Using r2SCAN in VASP, we go through 14 crystals that contain tin one by one, looking for an effective hole mass of 1.665 mₑ within 0.080 mₑ. From earlier calculations, the minimum direct gap is already known for every candidate:

```json
[
  {"candidate": "HfSnO4 (Cmmm)", "minimum direct gap (eV)": 3.032},
  {"candidate": "YVNi2Sn2 (R3m)", "minimum direct gap (eV)": 0.819},
  {"candidate": "Sn2AsP (R3m)", "minimum direct gap (eV)": 1.432},
  {"candidate": "Ge2SnS2O4 (P1)", "minimum direct gap (eV)": 2.286},
  {"candidate": "Zn2Cd3Sn3O8 (C2)", "minimum direct gap (eV)": 1.269},
  {"candidate": "CsSnI3 (cubic perovskite)", "minimum direct gap (eV)": 0.506},
  {"candidate": "CsSnBr3 (Pnma)", "minimum direct gap (eV)": 2.934},
  {"candidate": "Cs2BaSnBr2Cl4 (I4/mmm)", "minimum direct gap (eV)": 3.611},
  {"candidate": "SrSn6N8 (Imm2)", "minimum direct gap (eV)": 2.056},
  {"candidate": "Ge3Sn9O16 (C222)", "minimum direct gap (eV)": 1.834},
  {"candidate": "Si2Sn2SO7 (Cm)", "minimum direct gap (eV)": 1.547},
  {"candidate": "Si4GeSn (Imm2)", "minimum direct gap (eV)": 0.606},
  {"candidate": "HfSn3O8 (Pmmm)", "minimum direct gap (eV)": 2.357},
  {"candidate": "ZnSnO3 (R32)", "minimum direct gap (eV)": 1.927}
]
```

In earlier results for crystals that contain tin, the ones whose minimum direct gap is larger mostly have an effective hole mass that is larger, so the minimum direct gap is a useful guide here. We start with SrSn6N8, which gives an effective hole mass of 2.076 mₑ. Being too high, this points towards a smaller minimum direct gap. The candidate Si2Sn2SO7, with a minimum direct gap of 1.547 eV, gives 1.117 mₑ. A straight line through the last two results puts the target at a minimum direct gap of about 1.838 eV. Of the candidates left, Ge3Sn9O16 comes nearest (1.834 eV), and it gives 1.293 mₑ. Too low a value calls for a larger minimum direct gap. The candidate ZnSnO3, with 1.927 eV, is calculated next and gives 1.660 mₑ. This is the crystal we were looking for, so the search stops here.